# Matching a wanted volume per atom in SbNO (I2_12_12_1) by changing the strain along [001] under uniaxial stress

You want to know what strain along [001] under uniaxial stress brings the volume per atom of SbNO (I2_12_12_1) to 20.21 Å³, give or take 0.02 Å³. I find out with PET-MAD-S 1.6 in UPET 0.3.1. The available runs cover -4.5, -3, -1.5 and 0 %, with nothing in between.

The first result, at -1.5 %, is 20.43 Å³. The value so far is too high. Since stretching a crystal usually gives it more volume, I move to -3 %, which gives 20.32 Å³. A straight line through the last two runs reaches the target at about -4.5 %. The nearest setting available is -4.5 %, and it gives 20.21 Å³. That result is close enough to 20.21 Å³, and the search ends after three runs.

You can find every run from above in this table, kept in the order in which I made them.

```
strain (%),volume per atom (Å³)
-1.5,20.43
-3,20.32
-4.5,20.21
```